There are 10 crystals of two elements. We need one with a volume per atom of 23.5 Å³ within 0.7 Å³. Each candidate is run separately with PBEsol+D3(BJ) in the unnamed plane-wave code. For every candidate, the mean atomic mass is known in advance. It is given below.

```
candidate    structure  mean atomic mass (u)
HfN          NiAs type                 96.25
AlN          rock salt                 20.49
AlN        zinc blende                 20.49
HgSe       zinc blende                139.78
GaSb3            Fm-3m                108.75
HgTe            P3_121                164.09
CdSe       zinc blende                 95.69
MgSe       zinc blende                 51.64
SnSe2        CdI2 type                 92.22
ZnNi         CsCl type                 62.04
```

In earlier results for crystals of two elements, mean atomic mass and volume per atom mostly rise together. A higher mean atomic mass points to a larger volume per atom. The next candidate is picked on that basis.

Run 1 is HfN. The volume per atom comes out at 11.2 Å³.

Too low, so we look for a higher mean atomic mass. HgTe has 164.09 u. It gives 27.9 Å³.

By a straight line through the last two results, the target lies near 146.22 u in mean atomic mass. HgSe is closest at 139.78 u. It gives 27.9 Å³.

Too high. Next is a crystal with a lower mean atomic mass: GaSb3, at 108.75 u. It gives 23.1 Å³.

That matches the target of 23.5 Å³. This is the crystal sought.